The question is this. At which pressure does the lattice parameter c of ScInGe2Te5 (P3m1) reach 18.190 Å, within 0.040 Å? We answer it with calculations using optB88-vdW in CP2K 2026.2. Only a fixed set of settings can be run: 0, 1, 2 and 4 GPa.

Our first run is at 4 GPa. It yields 17.399 Å. Here the result is too low. Since pressure usually shortens the lattice parameters, we can tell where to look rather than guess. The next run uses 2 GPa, and it yields 17.674 Å. We moved in the right direction, but not far enough. So we continue to 1 GPa, which gives 17.879 Å. From the last two points, a straight line predicts the target at roughly -0.5 GPa. At 0 GPa, the nearest available setting, we get 18.164 Å. That is close enough to 18.190 Å, and we can stop here.